Problem: find the biaxial strain in the (0001) plane at which the band gap of Mg4TeSe3 (R3m) reaches 1.48 eV within 0.01 eV. The band gap is calculated with PBE in VASP 6.6.1. The set of permitted settings is restricted to -3, -2, -1 and 0 %.

The first run, at 0 %, gives 1.52 eV.

An extreme setting was used first and gave a value above the target. The search is thus confined to the settings on the opposite side, of which −1 % is taken next. It yields 1.48 eV.

With this result the target of 1.48 eV is reached within the tolerance, and the search stops.